The aim is to find the pressure at which the mean nearest-neighbour distance of GaB5Sb3N3 (C2) reaches 1.696 Å, within 0.001 Å. Calculations with PBE+D3(BJ) in VASP 6.6.1 are used to answer this. Calculations are available only at 0, 1.5, 3 and 6 GPa, so the question can be answered only for these settings.

Starting at 6 GPa, the calculation returns 1.687 Å.
As the result is too low and pressure usually brings the atoms closer together, the search moves to 3 GPa. That run gives 1.691 Å.
The last two runs, joined by a straight line, point to roughly -0.7 GPa. Since 0 GPa is the nearest setting available, it is calculated next and gives 1.701 Å.
A straight line through the last two runs reaches the target at about 1.5 GPa. The nearest available setting is 1.5 GPa, which gives 1.696 Å.
With 1.696 Å at 1.5 GPa, the target of 1.696 Å is met, and four runs were needed.